We want to find the biaxial strain in the (010) plane at which CsPbBr3 (Pnma) has a density of 5.034 g/cm³, to within 0.004 g/cm³, using PET-MAD-S 1.6 in UPET. The calculations can only be carried out at -1.5, -1, -0.5 and 0 %, so the answer has to come from among these settings.

The first run, at 0 %, gives 5.004 g/cm³.

Our current value is too low. Physics points the way here: stretching a crystal usually lowers its density. Following that, we moved to −0.5 % and obtained 5.035 g/cm³.

This lies within the tolerance of the target, so the search ends here, after two runs.

By interpolation between the runs, exactly 5.034 g/cm³ corresponds to about −0.484 %.